The task is to find the pressure that brings the volume per atom of Zr2HfTiO8 (P-4m2) to 10.69 Å³, within 0.04 Å³. Each run is a calculation with r2SCAN in the unnamed plane-wave code. Runs are possible at 0, 4, 8 and 16 GPa, and at no other setting.

We begin at 0 GPa. The result is 10.89 Å³. The current value is too high. We recall that pressure lowers the volume per atom. This points to 8 GPa as the next setting, and the calculation gives 10.47 Å³. A linear estimate from the last two results points to about 3.8 GPa. We take the closest setting, 4 GPa, and obtain 10.67 Å³. That value falls within the tolerance, and the search stops here.